For CuIr (WC type), we vary the biaxial strain in the (0001) plane and calculate the Fermi velocity with PBEsol in GPAW until it meets 2.93 ×10⁵ m/s, within 0.01 ×10⁵ m/s. Only the settings 0, +0.75, +1.5 and +2.25 % are available for runs.

The first run, at 0 %, gives 3.02 ×10⁵ m/s.

The first run uses a setting at the end of the available range and gives a value that is too high. Only settings on one side remain, so the next run uses +0.75 %, which gives 2.93 ×10⁵ m/s. The target of 2.93 ×10⁵ m/s is met within the tolerance, so no further run is needed.